### Finding the pressure that gives CoPd3Si3Ge (Pm) a chosen density

The aim is to find the pressure giving CoPd3Si3Ge (Pm) a density of 7.87 g/cm³, accurate to 0.02 g/cm³. Each run is an optB86b-vdW calculation in VASP 6.6.1. Any answer must be taken from the settings that can actually be run, which are 0, 2, 4 and 8 GPa.

A first calculation at 0 GPa yields 7.75 g/cm³.

As pressure raises the density, and the result so far is too low, 4 GPa is tried next. It yields 7.93 g/cm³.

On a straight line through the two most recent points, the target would be met at about 2.7 GPa. The closest available setting, 2 GPa, gives 7.84 g/cm³.

The search ends without a match. 2 GPa and 4 GPa are adjacent settings whose results bracket 7.87 g/cm³, yet both fall outside the tolerance. 2 GPa comes closest, giving 7.84 g/cm³. Interpolating linearly between them puts the target at roughly 2.7 GPa.